You want to know which of 11 crystals that contain antimony comes to a density of 4.852 g/cm³, give or take 0.070 g/cm³. I work through them one at a time with PBEsol in ABINIT. I start from the known mean atomic mass of the candidates, listed here.

| candidate | structure | mean atomic mass (u) |
|---|---|---|
| Li3Sb | P6_3/mmc | 35.65 |
| AlB2Sb2P | I-4m2 | 53.85 |
| Ga4Bi2SbP | I-42m | 106.20 |
| Al2Ga2Sb3As | P3m1 | 79.20 |
| Nb3Sb | Pm-3n | 100.12 |
| AlGaSbAs | Pmm2 | 73.35 |
| InAlSb2 | F-43m | 96.33 |
| ZnSnSb2 | I-42d | 106.90 |
| AlGaIn2Sb4 | P-4m2 | 101.67 |
| BaSbClO2 | Cmcm | 65.31 |
| Al2In2Sb3As | Cmm2 | 90.48 |

Earlier results for crystals that contain antimony show that those with a higher mean atomic mass mostly have a higher density, and I use that to guide the choice.

First comes BaSbClO2. Its density is 5.293 g/cm³.

Since the result lies above the target, I pick AlB2Sb2P, whose mean atomic mass is lower at 53.85 u. It gives 4.819 g/cm³.

That is within the tolerance, so this is the crystal the search was for.